Which of 12 crystals with the antifluorite structure has an elastic constant C44 of 20.52 GPa, to within 2.00 GPa, is determined by calculating one candidate after another with PBE in Quantum ESPRESSO. For each candidate, the mean nearest-neighbour distance has been obtained in earlier calculations. These values are collected in the table below.

```
candidate  mean nearest-neighbour distance (Å)
Al2Pd                                     2.57
Rb2S                                      3.38
In2Cd                                     3.03
Li2S                                      2.47
Al2Pt                                     2.57
Na2S                                      2.84
Ca2Si                                     3.10
Cs2S                                      3.55
Al2Au                                     2.62
Rb2Te                                     3.72
K2S                                       3.22
Li2Te                                     2.82
```

The choice of the next candidate was guided by earlier results for crystals with the antifluorite structure, according to which the elastic constant C44 mostly falls as the mean nearest-neighbour distance rises.

Starting with Rb2Te, a value of 5.09 GPa is obtained. With the result below the target, K2S is selected next for its smaller mean nearest-neighbour distance of 3.22 Å. This yields 8.67 GPa. As the value falls short of the target, a candidate with a smaller mean nearest-neighbour distance is chosen, namely Li2Te (2.82 Å), which yields 20.88 GPa. The search ends with Li2Te, for which 20.88 GPa is obtained, meeting the target of 20.52 GPa.